This search concerns 13 crystals of two elements, of which one with a band gap within 0.200 eV of 2.413 eV is to be found. Each candidate is evaluated separately in VASP with G0W0@PBE. The crystal structures used here had previously been relaxed with r2SCAN+rVV10.

The candidates and their previously known mean atomic masses are as follows.

| candidate | structure | mean atomic mass (u) |
|---|---|---|
| PtO2 | CdI2 type | 76 |
| GeO | P4/nmm | 44 |
| BaO | P4/nmm | 77 |
| BN | P-6m2 | 12 |
| PbSe | Cmcm | 143 |
| GeH2 | P2_12_12_1 | 25 |
| GeSe | Pnma | 76 |
| TlI | P6_3/mmc | 166 |
| PtS2 | CdI2 type | 86 |
| GaN | P6_3/mmc | 42 |
| SiH | P-3m1 | 15 |
| PbTe | Cmcm | 167 |
| BN | P6_3/mmc | 12 |

For crystals of two elements, earlier results indicate that the band gap is mostly smaller where the mean atomic mass is higher. The candidates are chosen on this basis. The search begins with GeO, giving 1.310 eV. To bring the value up, the next pick had a lower mean atomic mass. It was BN (P-6m2), whose mean atomic mass was 12 u, and the result was 5.967 eV. A linear estimate from the last two points places the target near a mean atomic mass of 36 u. The closest remaining candidate is GaN, at 42 u, which yielded 2.490 eV. The target of 2.413 eV is thereby met within the tolerance, and this crystal is identified as the one sought.